This section determines the strain along [100] under uniaxial stress for which NbVO4 (Cmmm) has a mean nearest-neighbour distance of 1.963 Å, with a tolerance of 0.001 Å. The calculations were done with the unnamed plane-wave code at the PBEsol level. Only the settings -4.5, -3, -1.5 and 0 % can be run.

The first run, at 0 %, gives 1.970 Å. So far the value is too high. It is known that stretching a crystal usually moves its atoms apart. The next setting is therefore −3 %, which gives 1.958 Å. A linear estimate from the last two points puts the target near −1.7 %. The run at −1.5 %, the closest available setting, gives 1.963 Å. This meets the target of 1.963 Å within the tolerance, and the search stops here.